# A worked search: matching a target electron affinity among sheets that contain selenium

Using rev-vdW-DF2 in Quantum ESPRESSO 7.5, we calculate the electron affinity of one candidate at a time, looking among 15 sheets that contain selenium for one that gives 4.291 eV within 0.050 eV. The table below lists the band gap of each candidate, taken from earlier calculations.

| candidate | form | band gap (eV) |
|---|---|---|
| ZrSe2 | 4 layers | 0.3 |
| Ge2Sb2Se5 | single layer | 0.6 |
| Pt3Se4S2 | 2 layers | 0.5 |
| MoSe2 | turned 180°, Se over a hollow | 1.3 |
| Hf3Se5S | 2 layers | 0.6 |
| GeSnSe2S2 | single layer | 0.2 |
| PdSeO3 | 2 layers | 1.0 |
| ZrHf2Se5S | single layer | 0.6 |
| Sb4Te5Se | 2 layers | 0.3 |
| PtSnSe4 | 3 layers | 0.4 |
| MgIn2Se4 | single layer | 0.7 |
| PbBi2Se4 | single layer | 1.0 |
| AlIn2Se3 | single layer | 1.8 |
| GeSnTeSe | 4 layers | 0.6 |
| As2Se3 | single layer | 0.7 |

For sheets that contain selenium, earlier results suggest that a larger band gap usually goes with a smaller electron affinity. This helps us decide which candidate to try.

The first candidate is ZrSe2, and its electron affinity comes out as 5.443 eV. Too high. The next candidate should have a larger band gap, so we take MoSe2, at 1.3 eV, and get 4.137 eV. The result is below the target. Following the rule of thumb, we move to a smaller band gap and choose PdSeO3 (1.0 eV), which gives 4.301 eV. We are now close enough to the target of 4.291 eV, and this crystal is the one we wanted.